We search 9 films that contain silicon for one with an ionisation energy of 9.2 eV, within 0.1 eV, computing candidates one by one with LDA in CP2K 2026.2. The table below lists the band gap for each candidate, as known from earlier calculations.

```
candidate,crystal structure,film,band gap (eV)
Si15P2N18(0001),–,"7 Å, P at the surface",1.4
SnSiO4(100),Pmn2_1,5.9 Å,1.6
Si3Ge(100),Fmm2,"5.8 Å, H-capped",1.7
SiO2(100),rutile,6.4 Å,4.9
ZrSiO4(001),–,"8 Å, O at the surface",4.0
Si2Ge3Sn(010),Imm2,"6.0 Å, H-capped",1.1
SiGePbC(11-20),P3m1,3.8 Å,0.8
Si3N4(0001),–,"7 Å, N at the surface",1.9
SiC(10-10),wurtzite,"5.4 Å, H-capped",3.4
```

For films that contain silicon, earlier results mostly pair a larger band gap with a higher ionisation energy. Candidates are picked with this in mind. We start with Si3N4(0001), which gives 6.1 eV. The value lies below the target. Next is SiO2(100), whose band gap of 4.9 eV is larger, and it gives 9.2 eV. With this result, the crystal that was looked for is found after two runs.